**Matching a wanted mean nearest-neighbour distance within crystals with the rock-salt structure that contain oxygen**

The task is to find a mean nearest-neighbour distance of 2.1203 Å, within 0.0200 Å, among 15 crystals with the rock-salt structure that contain oxygen. Candidates are calculated one at a time using SevenNet-l3i5 in SevenNet 0.13.0. The known mean atomic mass of all candidates is listed in the following table.

```
candidate  mean atomic mass (u)
BeO                        12.5
LiO                        11.5
FeO                        35.9
PbO                       111.6
ZnO                        40.7
LaO                        77.5
NdO                        80.1
CoO                        37.5
NiO                        37.3
CdO                        64.2
CuO                        39.8
SrO                        51.8
SmO                        83.2
CaO                        28.0
BaO                        76.7
```

In earlier results for crystals with the rock-salt structure that contain oxygen, the mean atomic mass and the mean nearest-neighbour distance mostly rose together, with a higher mean atomic mass matching a larger mean nearest-neighbour distance. This informs which candidate comes next.

We begin with SrO, which gives 2.6031 Å.

To bring the value down, the next candidate has a lower mean atomic mass. This is LiO at 11.5 u, giving 2.0295 Å.

A linear estimate from the last two results gives a mean atomic mass of about 17.9 u. The closest remaining candidate is BeO, at 12.5 u, which yields 1.8244 Å.

Contrary to the rule of thumb, the result for BeO is further from the target. So the mean atomic mass does not fully determine the outcome. The search goes on. Since the value is below the target, we turn to ZnO, with a higher mean atomic mass of 40.7 u. It returns 2.1690 Å.

Linear estimate from the last two results: a mean atomic mass of about 36.7 u. The nearest remaining candidate, NiO at 37.3 u, gives 2.1117 Å.

With this, the crystal that was looked for is found.